Search over share of S replaced by Se for a target density of CdS (zinc blende)

Calculations with Stillinger-Weber in LAMMPS are used to find the share of S replaced by Se at which the density of CdS (zinc blende) comes to 4.939 g/cm³, within 0.050 g/cm³. Calculations can be carried out only at the following settings: 0, 25, 50, 75 and 100 %.

A first run was made at 50 %, giving 5.315 g/cm³. The result is too high. Since one run does not show which way to go, a second run was made at 25 %, giving 5.081 g/cm³. A straight line through the last two runs reaches the target at about 10 %. The nearest available setting, 0 %, was run next and gave 4.830 g/cm³. The search is concluded without a suitable setting being found. The target, 4.939 g/cm³, falls between the results for 0 % and 25 %, but both lie outside the tolerance. The best result is 4.830 g/cm³, obtained with 0 %, and the target would be reached at about 11 % by linear interpolation.